# A crystal with a set band gap, sought among crystals of three elements

We look among 15 crystals of three elements for one with a band gap of 2.32 eV, within 0.20 eV. The candidates are calculated one after the other with rSCAN, using GPAW 26.7.0. The calculations use structures that had previously been relaxed with PBE.

The mean atomic mass is already known for every candidate and is listed in the table below.

```
candidate  structure  mean atomic mass (u)
TiCr2Si6        C222                    36
Rb4SnS4        P-43m                    65
TaCu3S4        P-43m                    62
Nb2ZnSe6    P4_2/mnm                    81
MgSiO3           R-3                    20
B4SbP3         P-43m                    32
In3SbAs2        Imm2                   103
ZnCd2S3         P3m1                    64
Cs4SnS4        P-43m                    87
TlAuBi2       P4/mmm                   205
Na4TeO5          P-1                    30
K2AgP           Cmcm                    54
InNi6Bi         Pmm2                    84
NiPdAs         P-62m                    80
TiSi3O8           C2                    22
```

Within crystals of three elements, earlier calculations suggest that a higher mean atomic mass usually comes with a smaller band gap. That tendency guides which candidate is tried next.

The search begins with TiCr2Si6, for which the calculation gives 0.00 eV.

That is too low, so the next candidate is a crystal with a lower mean atomic mass: TiSi3O8, whose mean atomic mass is 22 u. It gives 4.81 eV.

The last two results, taken on a straight line, point to a mean atomic mass of about 29 u. We therefore take Na4TeO5, whose mean atomic mass of 30 u is nearest, and obtain 2.46 eV.

This is the crystal that was sought, so the search stops after three runs.